**Candidates among crystals with the rock-salt structure for a specified bulk modulus**

I search 11 crystals with the rock-salt structure for a bulk modulus of 126 GPa ± 7 GPa, calculating one candidate after another with LDA in SIESTA. Known mean nearest-neighbour distances from earlier calculations, one per candidate:

| candidate | mean nearest-neighbour distance (Å) |
|---|---|
| InAs | 2.820 |
| GeTe | 2.961 |
| AlAs | 2.620 |
| YP | 2.780 |
| CaTe | 3.116 |
| InSe | 2.904 |
| CuO | 2.065 |
| ZnTe | 2.826 |
| BaO | 2.722 |
| GaN | 2.103 |
| PbTe | 3.204 |

For crystals with the rock-salt structure, earlier results show mean nearest-neighbour distance and bulk modulus mostly moving in opposite directions: a larger mean nearest-neighbour distance usually means a lower bulk modulus. I pick candidates accordingly. The first candidate is PbTe, and its bulk modulus comes out as 49 GPa. The result is below the target. Next is ZnTe, whose mean nearest-neighbour distance is smaller at 2.826 Å. It gives 70 GPa. Too low. I pick AlAs, with a smaller mean nearest-neighbour distance of 2.620 Å, and get 86 GPa. The linear estimate from the last two runs is a mean nearest-neighbour distance near 2.105 Å. The closest remaining candidate is GaN, at 2.103 Å. It gives 255 GPa. The search closes without a hit. Aiming at 126 GPa, I expected the wanted mean nearest-neighbour distance to fall between 2.103 Å and 2.620 Å, following the results so far and the search rule. No candidate left untried falls in that range. My closest result was 86 GPa, for AlAs.